Suppose we need SnSiO4 (C2) with a minimum direct gap of 4.871 eV, within 0.030 eV. Which pressure achieves this? Calculations with HSE06@PBE in GPAW will tell. The crystal structures used here had previously been relaxed with LDA. Calculations are available only at the following settings: 0, 1.5, 3 and 6 GPa.

At 0 GPa, the first result is 4.957 eV.

Our first choice was an extreme setting, and it produced a value that is too high. Only one side of the range is left to search. Running 1.5 GPa gives 4.873 eV.

Since this result is within the tolerance of the target, no further run is needed.